# Searching crystals of space group Pmmm for a chosen longitudinal speed of sound

Question: which of 12 crystals of space group Pmmm has a longitudinal speed of sound of 5.159 km/s, within 0.200 km/s? We calculate the longitudinal speed of sound one candidate at a time, using r2SCAN in the unnamed code.

Earlier calculations give the volume per atom of each candidate. The table below lists them.

| candidate | volume per atom (Å³) |
|---|---|
| MnGaNiRh | 13.02 |
| Sc3AlN4 | 10.67 |
| TiVSi2 | 13.54 |
| Nb3AgPtW3 | 16.67 |
| Sc2AlInN4 | 10.98 |
| TiTaCu2 | 14.39 |
| MnAlNiRh | 12.93 |
| Sc3GaN4 | 10.93 |
| MnInNiRh | 14.64 |
| Al4NiPt2Ru | 13.39 |
| Ta3AgPtW3 | 16.60 |
| Al4NiPtIrRu | 13.13 |

We pick candidates using earlier results for crystals of space group Pmmm. In that group, a larger volume per atom mostly means a lower longitudinal speed of sound. For Sc3AlN4, the first candidate, we get 10.248 km/s. Since the value is too high, we look for a larger volume per atom. Ta3AgPtW3 has 16.60 Å³. It gives 4.499 km/s. The value falls short. MnInNiRh has a smaller volume per atom, namely 14.64 Å³. We calculate it and get 5.027 km/s. The result is close enough to the target. So this crystal is the one we wanted.